We want the mean nearest-neighbour distance of Ge2Sb2Te5 (P-3m1) to come to 3.001 Å, within 0.001 Å, by changing the biaxial strain in the (0001) plane. Calculations with rev-vdW-DF2 in VASP show when it does. Only the settings 0, +0.75, +1.5 and +2.25 % are available for runs.

Start with +1.5 %: the result is 3.019 Å.

Because stretching a crystal usually moves its atoms apart, a value that is too high points to 0 %. That run gives 3.002 Å.

That is close enough to the target of 3.001 Å, and we are done after two runs.